This section searches 9 films that contain sulfur for a crystal with an electron affinity of 4.104 eV, to within 0.060 eV. Each candidate in turn is calculated in VASP 6.6.1 with r2SCAN. For every candidate the band gap is already known from earlier calculations. The table below collects these values.

| candidate | crystal structure | film | band gap (eV) |
|---|---|---|---|
| Mg2Zn2SeS3(11-20) | P3m1 | 9.9 Å | 3.0 |
| Zn2CdSeS2(100) | I-4m2 | 7.9 Å | 2.3 |
| ZnCd2Se2S(100) | I-4m2 | 10.5 Å | 1.8 |
| NaLuS2(11-20) | R-3m | 7.7 Å | 3.0 |
| ScTlS2(11-20) | P6_3/mmc | 9.3 Å | 1.7 |
| CuSbS2(100) | Pnma | 12.0 Å | 0.3 |
| Cd4HgS5(11-20) | R3m | 8.3 Å | 1.8 |
| Ga2SeS(110) | Pmn2_1 | 10.4 Å | 1.8 |
| Pb3Se2S(11-20) | P-3m1 | 4.3 Å | 1.9 |

In the search that follows, one guide is the trend seen earlier for films that contain sulfur: where the band gap is larger, the electron affinity is mostly smaller. For Zn2CdSeS2(100), the first candidate, the calculation gives 3.798 eV. Since the value falls short of the target, the search moves to Pb3Se2S(11-20), whose band gap of 1.9 eV is smaller. Its result is 3.050 eV. The step to Pb3Se2S(11-20) did not bring the value closer to the target, despite the rule of thumb. Evidently the band gap is not the only factor, and the search proceeds. With the last value too low, CuSbS2(100) is taken next, as its band gap (0.3 eV) is smaller. The calculation yields 4.806 eV. Being too high, the value points to a larger band gap. Accordingly, ZnCd2Se2S(100) (1.8 eV) is calculated next, giving 4.109 eV. Thus ZnCd2Se2S(100) is the crystal sought, with a value of 4.109 eV, found after four runs.